This search asks which of 13 crystals of space group P321 has a formation energy of 0.452 eV/atom to within 0.090 eV/atom. Candidates are calculated one by one with PBE, using VASP. For guidance, the table below gives the known mean atomic mass of each candidate.

| candidate | mean atomic mass (u) |
|---|---|
| Ba3Zn3As2TeO14 | 48.2 |
| NbMoN2 | 54.2 |
| MnAl2Tl3 | 120.3 |
| Zn3Cu5Au4 | 108.5 |
| NaScAg2AsP | 64.9 |
| Hg3WPb3Sb2O14 | 81.5 |
| SiCO4 | 17.3 |
| Si3GeO8 | 23.7 |
| Ba3Zn3P2TeO14 | 44.4 |
| TiMnSn | 73.8 |
| SiGeO4 | 27.5 |
| Zn3WPb3Sb2O14 | 63.9 |
| Fe4Co3Ni3Pd2 | 65.8 |

Earlier work on crystals of space group P321 shows that their formation energies mostly grow with their mean atomic masses, so the mean atomic mass of a candidate is a fair guide to its formation energy. First we calculate Si3GeO8 and obtain −2.495 eV/atom. That falls short. A crystal with a higher mean atomic mass is next, namely Zn3Cu5Au4 at 108.5 u, giving −0.057 eV/atom. Too low, so we pick a higher mean atomic mass. For MnAl2Tl3, with 120.3 u, we get 0.407 eV/atom. This is the crystal we were after, which ends the search after three runs.